## Which of the crystals that contain magnesium reaches a given minimum direct gap

Which of 13 crystals that contain magnesium has a minimum direct gap of 3.11 eV, within 0.20 eV? This is answered by calculating the minimum direct gap of one candidate at a time, with r2SCAN in VASP. Structural relaxation was done beforehand with PBE, and the values here were calculated on those structures.

The following table shows the mean atomic mass of all candidates, known in advance.

| candidate | structure | mean atomic mass (u) |
|---|---|---|
| Mg2C2S3O3 | C2 | 22 |
| BaSrCaMgSn2O8 | P3m1 | 47 |
| MgTiO3 | I4/mcm | 24 |
| MgCdSn2O6 | Cm | 47 |
| MgZn7O8 | Pm | 38 |
| Mg2Zn3O5 | R-3m | 32 |
| Mg4ZnS5 | C2/m | 32 |
| La2MgWO6 | R-3 | 58 |
| SrMg2Sb2 | P-3m1 | 76 |
| Mg3ZnO4 | Cm | 25 |
| MgZnSi2O6 | Pmc2_1 | 24 |
| Mg4ZnO5 | I4/mmm | 24 |
| MgCO3 | R-3c | 17 |

Within crystals that contain magnesium, previous results show an opposite trend between the two properties: as the mean atomic mass increases, the minimum direct gap mostly decreases. The next candidate is chosen with this in mind.

1. The first candidate is Mg4ZnS5, and its minimum direct gap comes out as 2.69 eV.
2. To bring the result up, the search picks a crystal with a lower mean atomic mass: MgTiO3 (24 u). It gives 2.64 eV.
3. MgTiO3 did not follow the rule of thumb: its result lies further from the target. The mean atomic mass is therefore not all that matters. The search goes on. To bring the result up, the search picks a crystal with a lower mean atomic mass: MgCO3 (17 u). It gives 6.29 eV.
4. The last result is too high, so a crystal with a higher mean atomic mass is next: Mg2C2S3O3, whose mean atomic mass is 22 u. It gives 2.94 eV.

With this result the search is complete. It took four runs in total.